We look for the strain along [100] under uniaxial stress that brings the density of ZrHfO4 (Pc) to 7.88 g/cm³, with a tolerance of 0.01 g/cm³. The calculations use r2SCAN as implemented in the unnamed code. The choice is restricted to the settings -1, -0.5, 0, +0.5 and +1 %, since runs are possible at these values only.

A first calculation at 0 % yields 7.92 g/cm³. It is well established that stretching a crystal usually lowers its density. With the current value too high, the sensible next choice is +1 %, and it yields 7.88 g/cm³. This run meets the target. At +1 % we obtain 7.88 g/cm³, and the search ends after two runs.